Which of 11 crystals that contain indium has a shear modulus of 56.85 GPa, within 1.00 GPa? To answer this, candidates are calculated one after another using AM05 in SIESTA.

The mean nearest-neighbour distance of each candidate is known from earlier calculations and is listed below.

| candidate | structure | mean nearest-neighbour distance (Å) |
|---|---|---|
| In4Sb3P | P-43m | 2.71 |
| InAg3 | Cu3Au type | 2.95 |
| AlIn2Cu3O6 | C2/m | 1.90 |
| LiInSe | P4/mmm | 2.68 |
| InN | zinc blende | 2.18 |
| CaIn2Te4 | I-4 | 2.86 |
| InP | wurtzite | 2.56 |
| InSb | zinc blende | 2.84 |
| In2Ni | antifluorite | 2.66 |
| MgIn2O4 | spinel | 2.10 |
| AlGaIn2Sb4 | P-42m | 2.73 |

For crystals that contain indium, previous results indicate that the shear modulus is mostly lower where the mean nearest-neighbour distance is larger, and the search makes use of this.

The first candidate is InN, whose shear modulus comes out at 49.10 GPa. The result lies below the target. The next choice, MgIn2O4, has a smaller mean nearest-neighbour distance of 2.10 Å and gives 56.48 GPa. This meets the target of 56.85 GPa to within tolerance, and the search among the crystals ends.